Target: a band gap of 0.682 eV, within 0.090 eV. Candidates: 10 crystals of space group Pmn2_1. Method: r2SCAN+rVV10 in the unnamed code, one calculation per candidate. The geometries come from an earlier relaxation with PBEsol.

For every candidate, the mean atomic mass is known in advance, as the table shows.

| candidate | mean atomic mass (u) |
|---|---|
| CoNiB2 | 35 |
| MgCoO2 | 29 |
| TaCrO4 | 49 |
| PdPtSiGe | 101 |
| NiPtSiGe | 89 |
| CoPtSiGe | 89 |
| MgSnO2 | 44 |
| MgZnO2 | 30 |
| CoAgGe2 | 78 |
| CaMgO2 | 24 |

The choice is guided by a trend seen earlier for crystals of space group Pmn2_1: those with a higher mean atomic mass tend to have a smaller band gap.

1. First up is MgZnO2, which gives 2.208 eV.
2. Above target. Next is CoAgGe2, chosen for its higher mean atomic mass (78 u), and it gives 0.000 eV.
3. Too low, so the next pick has a lower mean atomic mass. That is TaCrO4, at 49 u, and it comes out at 0.667 eV.

That matches 0.682 eV closely enough, so this crystal is the one.